Selecting among crystals of space group C2/m that contain oxygen by bulk modulus

Which of 14 crystals of space group C2/m that contain oxygen has a bulk modulus of 132 GPa, within 4 GPa? The bulk modulus is calculated with SevenNet-l3i5 in SevenNet, one candidate at a time. Earlier calculations give the formation energy for every candidate, as listed below.

```
candidate,formation energy (eV/atom)
Sr2TaRuO6,-2.468
Bi8TeSe3O8,-0.964
ScAlCu2O4,-2.179
Zn2Cd5O7,-1.066
Ge2OF5,-2.179
MgAl4SnO8,-2.404
SiGePb2O8,-1.324
Sr2RuSnO6,-1.955
Ta8Ag2O21,-2.520
Lu2Si2O7,-3.279
Ca2ZrTiO6,-3.169
Mg2TiGeO6,-2.414
LaInAu2O4,-1.552
Mg2Cu3O5,-1.343
```

Earlier data on crystals of space group C2/m that contain oxygen show that the bulk modulus is mostly lower where the formation energy is higher. This holds for crystals of space group C2/m that contain oxygen and directs the search.

The search starts with SiGePb2O8, which gives 147 GPa.

Too high, so the search moves to a higher formation energy. Zn2Cd5O7, with -1.066 eV/atom, gives 132 GPa.

The search ends with this crystal, which meets the target of 132 GPa after two runs.